# Dependence of the in-plane stress of MnNiB2P2 (Pm) on biaxial strain in the (010) plane

Calculations with PBEsol in the unnamed code are used to find the biaxial strain in the (010) plane that gives MnNiB2P2 (Pm) an in-plane stress of -8.70 GPa, with a tolerance of 0.80 GPa. Runs are available at -2.4, -1.2, +1.2 and +2.4 % and at no intermediate or further settings.

A first run at -1.2 % results in -4.18 GPa. So far the result is too high. From physics, more stretching needs more tensile stress. Accordingly, -2.4 % was run next, and it gave -8.38 GPa. Since this is close enough to -8.70 GPa, the search is complete.